The lattice parameter c of AlN (wurtzite) is to reach 5.966 Å within 0.080 Å. The share of N replaced by As needed is found by calculations with r2SCAN in VASP. The available settings are limited to 0, 16.7, 66.7, 83.3 and 100 %.

First run at 83.3 % gives 6.289 Å. Too high. One run does not show which way to go, so a second run at 66.7 %: 5.953 Å. The search is complete after two runs, as this result lies within tolerance.